Ga2Fe6C (P4/mmm): adjusting biaxial strain in the (100) plane to reach a given mean nearest-neighbour distance

For Ga2Fe6C (P4/mmm) I look for the biaxial strain in the (100) plane that brings the mean nearest-neighbour distance to 2.1332 Å within 0.0030 Å. The runs are PBEsol calculations done in GPAW 26.7.0. I can only run calculations at the following settings: -3.6, -2.4, -1.2 and 0 %.

The run at 0 % comes first and gives 2.1657 Å.

I next try -2.4 %, because the current value is too high and stretching a crystal usually moves its atoms apart. The run gives 2.1317 Å. That meets the target: at -2.4 % the value is 2.1317 Å, after two runs in all.